We want to find, among 12 crystals that contain silicon, a crystal with a minimum direct gap of 3.046 eV, allowing 0.100 eV either way. The minimum direct gap is calculated one candidate after another with PBEsol in GPAW. The calculations were done on structures relaxed beforehand with a separate method, r2SCAN.

Before any calculation, the mean atomic mass of all candidates is known. It is listed below.

| candidate | mean atomic mass (u) |
|---|---|
| HfSiGeO6 (P2) | 41.7 |
| Y2Si2O7 (C2/m) | 31.5 |
| Y2Si2S7 (C2/m) | 41.7 |
| ZrSiGeO6 (P2) | 32.0 |
| Si2GeSnO8 (P3m1) | 31.3 |
| Ti2SiGeO8 (Imm2) | 27.0 |
| SiGeSn2O8 (Imm2) | 38.8 |
| HfSiC2 (P6_3mc) | 57.6 |
| SiGe (Pmm2) | 50.4 |
| Al2SiO5 (Pnma) | 20.3 |
| SnSiO4 (P-6m2) | 35.1 |
| ZrSiGe2O6 (Amm2) | 36.1 |

For crystals that contain silicon, earlier results indicate that mean atomic mass and minimum direct gap mostly run against each other. A higher mean atomic mass tends to mean a smaller value of minimum direct gap, and we let this steer the search.

For SiGeSn2O8, our first candidate, the result is 1.741 eV.

The value lies below the target, so the next candidate should have a lower mean atomic mass. We take Si2GeSnO8, with 31.3 u, and obtain 3.107 eV.

With this result the search ends, since the crystal matches the target of 3.046 eV.